The biaxial strain in the (0001) plane at which Zn2CdHgSe4 (P3m1) reaches a target density

Which biaxial strain in the (0001) plane yields a density of 5.902 g/cm³ (within 0.010 g/cm³) for Zn2CdHgSe4 (P3m1)? We answer with PBEsol calculations in SIESTA. Runs are possible at 0, +1, +2 and +3 %, and at no other setting.

A first run at 0 % returns 6.108 g/cm³. We know that stretching a crystal usually lowers its density. With the current value too high, this points to +2 %, which yields 5.972 g/cm³.

A linear estimate puts the target at about +3.0 %. The closest available setting is +3 %, which yields 5.907 g/cm³. This matches the target 5.902 g/cm³ within the tolerance, so no further run is needed. The search uses three runs.